# Strain along [001] under uniaxial stress as a handle on the mean nearest-neighbour distance of CaSe (rock salt)

So, for CaSe (rock salt), we're looking for the strain along [001] under uniaxial stress where the mean nearest-neighbour distance comes out at 2.974 Å, within 0.001 Å. Each run is a PBE calculation in VASP. The runs available to us cover 0, +1, +2 and +3 %, and nothing in between.

We start at 0 % and get 2.979 Å. Look at where we started: an end of the range, and the value was already too high. Only one direction is left, so we go to +1 %, which gives 2.974 Å. Here the result is inside the tolerance, and the search is done after two runs.